We have 10 chlorine-doped crystals. We want one with a change in volume per atom of 5.48 %, give or take 0.20 %. Each candidate is calculated in turn, using PBEsol in the unnamed plane-wave code.

From earlier calculations, we have the following values of distance to the site's neighbours.

| candidate | crystal structure | defect | mean distance to neighbours (Å) |
|---|---|---|---|
| Zn3Cd2Te2S3 | R3m | Cl-doped, cell of 40 atoms | 2.660 |
| Nb5C2N3 | P-6m2 | Cl-doped, cell of 40 atoms | 2.366 |
| GaInS2 | Pmn2_1 | Cl-doped, cell of 32 atoms | 2.686 |
| BaScCuSe3 | Cmcm | Cl-doped, cell of 36 atoms | 2.752 |
| GdTaO4 | C2/c | Cl-doped, cell of 24 atoms | 2.428 |
| Cu3AsSe4 | I-42m | Cl-doped, cell of 32 atoms | 2.510 |
| CdTe | P3_121 | Cl-doped, cell of 24 atoms | 2.860 |
| TaAlO4 | C2/m | Cl-doped, cell of 36 atoms | 2.468 |
| Nb2O5 | C2/c | Cl-doped, cell of 28 atoms | 2.444 |
| TiS | NiAs type | Cl-doped, cell of 36 atoms | 2.504 |

For chlorine-doped crystals, past results show a trend. When the distance to the site's neighbours is larger, the change in volume per atom is mostly smaller. We let this guide the search.

The first candidate is Cl-doped TaAlO4. Its change in volume per atom comes out at 2.76 %. With the result below the target, the search moved to Cl-doped GdTaO4, whose distance to the site's neighbours is smaller at 2.428 Å, and obtained 5.69 %. A linear estimate from the last two results points to a distance to the site's neighbours near 2.431 Å. The closest remaining candidate is Cl-doped Nb2O5, with 2.444 Å. Its result is 5.43 %. This crystal meets the target, 5.48 %, and we stop after three runs.